The aim is to find, among 11 crystals that contain tantalum, a crystal whose density of states near the Fermi level is 0.59 states/eV per atom to within 0.02 states/eV per atom. Candidates were calculated one after another using rev-vdW-DF2 in CP2K 2026.2. Each candidate is listed below together with its known mean atomic mass.

| candidate | structure | mean atomic mass (u) |
|---|---|---|
| TaAl3 | I4/mmm | 65 |
| TaSeS | P6_3mc | 97 |
| TaPtSnS6 | P3m1 | 76 |
| TaMo | Cmmm | 138 |
| TaWSe2S2 | P3m1 | 98 |
| TaSiC2 | P3m1 | 58 |
| TaCdSe2 | P-6m2 | 113 |
| TaMo | R-3m | 138 |
| TaAs2 | I4/mmm | 110 |
| TaSi3C4 | Pm | 39 |
| HfTa2C3 | I4/mmm | 96 |

For crystals that contain tantalum, earlier results indicate that the density of states near the Fermi level is mostly higher where the mean atomic mass is higher. The choice of candidates follows this tendency.

The search begins with TaAl3, which gives 0.16 states/eV per atom. The value lies below the target. TaCdSe2, whose mean atomic mass is higher at 113 u, is therefore calculated next and gives 0.60 states/eV per atom. This is the crystal that was looked for, and the search concludes after two runs.